At what pressure does the volume per atom of ZnSnO2 (P4mm) reach 14.5 Å³, within 0.1 Å³? Calculations with rev-vdW-DF2 in VASP answer the question. Runs were possible at a fixed set of values, namely 0, 2, 4 and 6 GPa.

A first run at 2 GPa returns 15.9 Å³. The result is too high. Basic physics says that pressure lowers the volume per atom. This makes 6 GPa the sensible next setting. It returns 14.5 Å³. That counts as a match for 14.5 Å³. The search stops after two runs.